We search 15 point defects in crystals that contain arsenic for one with a change in volume per atom of -7.2 %, allowing 0.5 % either way. Each candidate is calculated on its own, with r2SCAN in GPAW. From earlier calculations we already know the distance to the site's neighbours of each candidate. Here they are:

| candidate | crystal structure | defect | mean distance to neighbours (Å) |
|---|---|---|---|
| Nb3AsP2 | Imm2 | 25% Pb | 2.7511 |
| AlGa2AsP2 | P3m1 | 25% Sn | 2.6544 |
| BaAgAs | P6_3/mmc | Se-doped, cell of 24 atoms | 2.8293 |
| B3AsP2 | Imm2 | S-doped, cell of 30 atoms | 2.0151 |
| Ga3SbAs2 | P3m1 | 16.7% Sn | 2.8126 |
| Ga2SbAs | P3m1 | 25% S | 2.5245 |
| CsCd4As3 | P4/mmm | Ba-doped, cell of 32 atoms | 4.1185 |
| InAs | zinc blende | 12.5% B | 2.2453 |
| B3Sb2As | P3m1 | 12.5% C | 1.7318 |
| In4SbAs2N | Pmm2 | 25% C | 2.1995 |
| AlGa3SbAs3 | Pmm2 | Si-doped, cell of 32 atoms | 2.4177 |
| Al3Ga3SbAs5 | P3m1 | 16.7% Ge | 2.5271 |
| Al3AsPN | P3m1 | 25% Ge | 2.3992 |
| Al4SbAs3 | P-43m | Sn-doped, cell of 32 atoms | 2.5947 |
| BaRh2As2 | I4/mmm | Cs-doped, cell of 25 atoms | 3.7620 |

For point defects in crystals that contain arsenic, a larger distance to the site's neighbours mostly goes with a larger change in volume per atom, as earlier results show. That helps us decide which candidate to try. For Al3AsPN with 25% Ge, the first one we try, the change in volume per atom is -0.4 %. We are above the target, which points to a smaller distance to the site's neighbours. The next candidate is B3Sb2As with 12.5% C, with a distance to the site's neighbours of 1.7318 Å, and it gives -7.0 %. We have found our crystal, so the search is finished.